Which biaxial strain in the (001) plane gives Ti5SiN8 (F-43m) a mean nearest-neighbour distance of 1.9125 Å, within 0.0010 Å? Runs with PET-MAD-S 1.6 in UPET settle the question. Calculations are available only at the following settings: -2, -1, 0, +1 and +2 %.

The first run, at 0 %, gives 1.9034 Å.

It is known that stretching a crystal usually moves its atoms apart. As the value is too low, the search moves to +2 % and obtains 1.9123 Å.

With this value inside the tolerance, the search is complete after two runs.